We wanted to find the pressure at which the lattice parameter a of TeBr2 (rutile) came to 7.6417 Å, within 0.0300 Å, and answered this with r2SCAN+D3(BJ) calculations in GPAW. The available settings were 0, 1, 2 and 4 GPa, and no calculations were made between or beyond them.

Starting at 1 GPa, we found 7.8071 Å. The result so far was too high. Since pressure usually shortens the lattice parameters, the next run used 4 GPa, which gave 7.4494 Å.

According to a straight line through the two latest points, the target lay near 2.4 GPa. A run at 2 GPa, as close to this as possible, gave 7.6472 Å. This was within the tolerance of the target, and the search ended after three runs.